Here the task is to find the biaxial strain in the (001) plane that brings the volume per atom of BP (zinc blende) to 12.17 Å³, with a tolerance of 0.04 Å³. The runs are done with PET-OMat-S in UPET 0.3.1. I can only run the calculation at -2.4, -1.2, 0, +1.2 and +2.4 %, so I will restrict the search to these settings.

The first run, at 0 %, gives 11.74 Å³.

I have a value that is too low. Because stretching a crystal usually gives it more volume, the next setting to try is +1.2 %, and it yields 11.96 Å³.

If the value changed linearly, the target would be reached at about +2.3 %. The closest available setting is +2.4 %. It gives 12.18 Å³.

That is within the tolerance, so I stop here.

I collect every run from the steps above in the following table, in the order in which they were made.

| strain (%) | volume per atom (Å³) |
|---|---|
| 0 | 11.74 |
| 1.2 | 11.96 |
| 2.4 | 12.18 |